At what share of Sc replaced by Pb does ScS (rock salt) have a bulk modulus of 103.3 GPa, within 3.0 GPa? PET-OMAD-S runs in UPET are used to find out. Runs are possible only at 0, 25, 75 and 100 %.

Starting at 75 % yields 63.1 GPa. The value falls short of the target. To find the direction, a second run is made at 100 %. Result: 53.2 GPa. Moving that way was a mistake. A run at 0 %, on the other side, yields 105.0 GPa. Close enough to 103.3 GPa. The search stops after three runs.

All runs described above are listed below in the order they were made.

```
share replaced (%)	bulk modulus (GPa)
75	63.1
100	53.2
0	105.0
```